### A target volume per atom among crystals that contain manganese

The question: which of 13 crystals that contain manganese has a volume per atom of 13.336 Å³, within 0.600 Å³? We calculate the volume per atom with PBE in Quantum ESPRESSO, one candidate at a time.

The mean atomic mass is already known for every candidate, as listed below.

```
candidate           mean atomic mass (u)
MnS (I-4m2)                        43.50
MnFePt2 (Pmmm)                    125.24
MnFe2 (Fmmm)                       55.54
MnCo6O8 (R-3m)                     35.77
MnNi6O8 (R-3m)                     35.67
Ca2TiMnO6 (P4/mmm)                 27.90
Mn6NiIrN2 (Fm-3m)                  60.86
MnCd (CsCl type)                   83.67
MnCoP (P-62m)                      48.28
MnCoNiPd (Pmmm)                    69.75
MnNiGe (Pnma)                      62.09
MnCdS2 (R3m)                       57.87
MnCdTe2 (P-3m1)                   105.64
```

Among crystals that contain manganese, a higher mean atomic mass mostly goes with a larger volume per atom, according to earlier results. That helps us pick the next candidate.

Our first calculation, for MnFePt2, gives 14.234 Å³. The value is too high. Going to a lower mean atomic mass, the next candidate is MnCdTe2 at 105.64 u, giving 26.848 Å³. The rule of thumb fails for MnCdTe2, whose result moves away from the target. The mean atomic mass is not everything, so the search goes on. Since the result is above the target, we pick MnNi6O8, with a lower mean atomic mass of 35.67 u. Result: 9.608 Å³. By a linear estimate, the target should sit at a mean atomic mass near 50.80 u. So we try MnCoP, whose mean atomic mass of 48.28 u is closest, and obtain 11.287 Å³. A linear estimate from the last two results points to a mean atomic mass of roughly 63.67 u. The closest remaining candidate is MnNiGe, at 62.09 u, which gives 13.063 Å³. That is within the tolerance, so the search is over.